# Matching a wanted band gap within crystals of space group I2_12_12_1

We search 14 crystals of space group I2_12_12_1 for a band gap of 1.114 eV, within 0.100 eV, calculating one candidate at a time with PBEsol in the unnamed plane-wave code. The candidates and their mean nearest-neighbour distances, as found in earlier calculations, are these:

| candidate | mean nearest-neighbour distance (Å) |
|---|---|
| PNO | 1.58 |
| ZnHg2Te3 | 2.76 |
| GaAgTeSe | 2.54 |
| AsNO | 1.75 |
| ZnSnSbP | 2.49 |
| ZrTaV4 | 2.62 |
| MgGeAsP | 2.41 |
| AlCuSeS | 2.30 |
| MgSiAsP | 2.35 |
| ZnSnBiP | 2.51 |
| SiGe2SnC4 | 1.96 |
| MgSiSbAs | 2.49 |
| ZnSnAsP | 2.43 |
| LiGaSeS | 2.35 |

Within crystals of space group I2_12_12_1, earlier results link a larger mean nearest-neighbour distance to a smaller band gap in most cases. This points the search to the next candidate.

1. First comes SiGe2SnC4, whose band gap is 1.371 eV.
2. Since the value exceeds the target, AlCuSeS follows, with a larger mean nearest-neighbour distance of 2.30 Å. It yields 1.295 eV.
3. To lower the result, we choose MgSiAsP, whose mean nearest-neighbour distance of 2.35 Å is larger. The calculation gives 1.089 eV.

Its value matches the target of 1.114 eV within the tolerance, so this is the crystal the search looked for.